The aim is to find the pressure that brings the lattice parameter c of RuO2 (rutile) to 3.1247 Å, within a tolerance of 0.0020 Å. The calculations are carried out with GFN1-xTB in tblite 0.8.0. No settings other than 0, 3, 6 and 9 GPa could be computed in this series.

Starting at 0 GPa, the calculation yielded 3.1393 Å. The present result is too high, and because pressure usually shortens the lattice parameters, the appropriate side of the range is clear. The next run, at 3 GPa, returned 3.1261 Å. The result agrees with the target of 3.1247 Å within the tolerance, so no further runs are needed. The search took two runs.